# Searching crystals that contain indium for a given longitudinal speed of sound

Which of 13 crystals that contain indium has a longitudinal speed of sound of 7.042 km/s, within 0.100 km/s? Candidates are calculated one at a time, using PET-OMat-S in UPET. For every candidate, the mean atomic mass is already known:

| candidate | structure | mean atomic mass (u) |
|---|---|---|
| Al5InAs3P3 | Cm | 47.3 |
| GaIn6As6P | R3m | 88.5 |
| Al3InP2N2 | Pm | 35.7 |
| Ga3In2As3P2 | Cm | 72.6 |
| In8Ni2AgAu | P422 | 111.7 |
| La2In8Co | P4/mmm | 114.1 |
| In2Ni3Au | P6/mmm | 100.4 |
| ZrInFeCo | F-43m | 80.2 |
| InFe2Pb | Imm2 | 108.4 |
| Y4InAgHg2 | R-3m | 122.4 |
| AlGa2InAsP3 | Pm | 56.1 |
| AlGa3InAs5 | R3m | 72.6 |
| Al4In2BiAs4P | P3m1 | 73.1 |

The choice is guided by earlier results for crystals that contain indium. There, a higher mean atomic mass usually means a lower longitudinal speed of sound.

The opening candidate, GaIn6As6P, yields 4.086 km/s. Too low. Al3InP2N2, with a lower mean atomic mass of 35.7 u, comes next. It yields 7.069 km/s. The result matches 7.042 km/s. This crystal is the answer.